A change in volume per atom of 2.438 %, within 0.200 %, is wanted from one of 12 sulfur-doped crystals. Calculations with PBE in VASP test the candidates one after another.

Each candidate's distance to the site's neighbours, taken from earlier calculations:

```
candidate,crystal structure,defect,mean distance to neighbours (Å)
NbN,I4_1md,"S-doped, cell of 36 atoms",2.361
SrAgN,P4_2/mmc,"S-doped, cell of 24 atoms",2.307
Ga2SbAs,P-4m2,"S-doped, cell of 32 atoms",2.531
Mg6SnPbO2,Fm-3m,"S-doped, cell of 30 atoms",2.463
Ta6CN2,P-31m,"S-doped, cell of 27 atoms",2.335
MgCl2,P4_2/mnm,"S-doped, −1% biaxial strain in the (001) plane, cell of 24 atoms",2.539
Sb2As2Te5Se,Cm,"S-doped, cell of 30 atoms",3.096
Al4SbAsP2,R3m,"S-doped, cell of 32 atoms",2.507
Al6SbAs4P,P3m1,"S-doped, cell of 48 atoms",2.495
Ga4As3P,P-43m,"S-doped, cell of 32 atoms",2.517
Ga3In3As2P4,P3m1,"S-doped, cell of 36 atoms",2.630
Al2GaN3,P-3m1,"S-doped, cell of 48 atoms",2.276
```

Earlier results for sulfur-doped crystals link the two properties: a larger distance to the site's neighbours usually means a smaller change in volume per atom. We use this to choose. S-doped Ta6CN2 is tried first. Its change in volume per atom is 3.117 %. We need to come down, so we choose S-doped NbN, whose distance to the site's neighbours is larger, at 2.361 Å. This gives 2.381 %. This is the crystal we looked for.